## Searching crystals of space group P3m1 for a given effective hole mass

We look among 9 crystals of space group P3m1 for one whose effective hole mass equals 0.9 mₑ to within 0.1 mₑ. Each candidate in turn receives a PBEsol calculation in SIESTA.

The following table gives, for every candidate, the minimum direct gap known from earlier calculations.

| candidate | minimum direct gap (eV) |
|---|---|
| Zn3Cd3Se2S4 | 1.285 |
| CuAgBrCl | 0.708 |
| MgZnCdTe3 | 1.080 |
| MgZnCdS3 | 1.787 |
| ScBN2 | 1.917 |
| Zn6TeSe4S | 0.357 |
| Ga2InP3 | 0.957 |
| MgZnCdSe3 | 1.119 |
| Si3CO8 | 5.099 |

Earlier calculations on crystals of space group P3m1 reveal a trend: the crystals with a larger minimum direct gap mostly show a larger effective hole mass as well. The search follows this trend.

For Zn6TeSe4S, our first candidate, the calculation yields 0.3 mₑ.

Since the result falls short of the target, the next candidate has a larger minimum direct gap. We take MgZnCdS3 (1.787 eV) and find 0.5 mₑ.

From a linear estimate through the last two points, the target requires a minimum direct gap near 4.647 eV. The nearest remaining candidate is Si3CO8, at 5.099 eV, which gives 1.4 mₑ.

Since the result exceeds the target, the next candidate has a smaller minimum direct gap. We take ScBN2 (1.917 eV) and find 0.9 mₑ.

This crystal matches the target 0.9 mₑ and ends the search after four runs.